Setting the mean nearest-neighbour distance of LiZnP (half-Heusler) by variation of share of P replaced by As

A search was made for the share of P replaced by As that brought the mean nearest-neighbour distance of LiZnP (half-Heusler) to 2.498 Å, within 0.005 Å, using calculations with PBEsol in VASP. Runs were possible only at the following settings: 0, 25, 50, 75 and 100 %.

A first calculation was carried out at 0 % and gave 2.457 Å.

Since the first run already lay at an end of the range and fell below the target, the remaining choices lay on a single side. The search moved to 50 %, where the result was 2.486 Å.

The last two results, joined by a straight line, pointed to roughly 71 %. Since 75 % was the nearest available setting, the run was made there, giving 2.501 Å.

This met the target of 2.498 Å within the tolerance, and no further runs were made.